Among 10 sheets that contain hafnium, I looked for one with an electron affinity of 4.896 eV, within 0.030 eV, calculating one at a time with r2SCAN+rVV10 in VASP. Relaxation of the structures was done earlier, with r2SCAN.

I have listed the band gap for every candidate below, as known from earlier calculations.

```
candidate      band gap (eV)
Hf3Te2Se3S              0.39
HfPt2SnS8               1.27
HfSe2                   1.03
HfSn2S6                 1.41
HfSn3S8                 1.18
Hf4Te5Se3               0.16
ZrHf3Te2Se4S2           0.42
Hf2TeSe2S               0.46
Hf2Se3S                 1.14
HfPtS4                  1.15
```

For sheets that contain hafnium, previous results suggest that the band gap and the electron affinity mostly rise together. Candidates with a larger band gap should therefore have a larger electron affinity, and I chose on that basis.

Starting with HfSn3S8, I got an electron affinity of 5.796 eV.

That is too high, so the next candidate needed a smaller band gap: Hf3Te2Se3S, with 0.39 eV. It gave 4.763 eV.

Drawing a straight line through the last two points suggests a band gap of roughly 0.49 eV. The closest remaining candidate is Hf2TeSe2S, at 0.46 eV, which gave 4.831 eV.

To bring the value up, I chose HfSe2, with a larger band gap of 1.03 eV, and it gave 4.922 eV.

Since this is within the tolerance, this crystal is the answer, found after four runs.